Which of the 10 crystals that contain gold reaches a mean nearest-neighbour distance of 2.28 Å, within 0.02 Å, follows from calculations with PBE in VASP 6.6.1, run for one candidate at a time.

The candidates and their known mean atomic masses are as follows.

```
candidate	structure	mean atomic mass (u)
Au2PdSn	F-43m	154.8
Au7W	Im-3m	195.3
Ag2Au	CdI2 type	137.6
Zn3GaAu3Sb	R3m	122.3
Li2Au3Cl6	C2/m	74.3
Zn8Au5	I-43m	116.0
KAu3S2	C2/m	115.7
Mn2NiAuPb2	R3m	130.0
Ag3Au7Sn2Bi3	P3m1	171.1
Be5Au	F-43m	40.3
```

The search relies on a trend from earlier results for crystals that contain gold: where the mean atomic mass is higher, the mean nearest-neighbour distance is mostly larger as well. Starting with Li2Au3Cl6, the search obtains 2.37 Å. Since the value lies above the target, the search picks Be5Au, whose mean atomic mass of 40.3 u is lower. It gives 2.28 Å. With this match, the search concludes after two runs.